Which of 8 crystals that contain sulfur has a volume per atom of 18.035 Å³, within 0.500 Å³? The volume per atom is calculated with WC in SIESTA, one candidate at a time. The mean atomic mass of each candidate is already known:

```
candidate,mean atomic mass (u)
Mg3SeS2 (Cmcm),36.0
Zn6Te3Se2S (P31m),80.4
MgZn2SeS2 (I-4m2),49.7
FeS (Pnma),44.0
Ni3S2 (R32),48.0
GaInS3 (Cc),56.1
KLiS (P4/nmm),26.0
MgCd3S4 (Amm2),61.2
```

In earlier results for crystals that contain sulfur, mean atomic mass and volume per atom mostly rise together. A candidate with a higher mean atomic mass is therefore expected to have a larger volume per atom.

1. Starting with FeS gives 11.646 Å³.
2. Since the value is too low, MgCd3S4 is tried next for its higher mean atomic mass of 61.2 u. It gives 24.459 Å³.
3. A linear estimate from the last two results gives a mean atomic mass of about 52.6 u. The closest remaining candidate is MgZn2SeS2, with 49.7 u. It gives 21.828 Å³.
4. The result exceeds the target, so a crystal with a lower mean atomic mass follows. Ni3S2, with 48.0 u, gives 12.851 Å³.

After four runs, no match has been found. The results and the guiding rule place the mean atomic mass of the wanted crystal between 48.0 u and 49.7 u, but no untried candidate lies in that interval. The nearest value came from MgZn2SeS2: 21.828 Å³.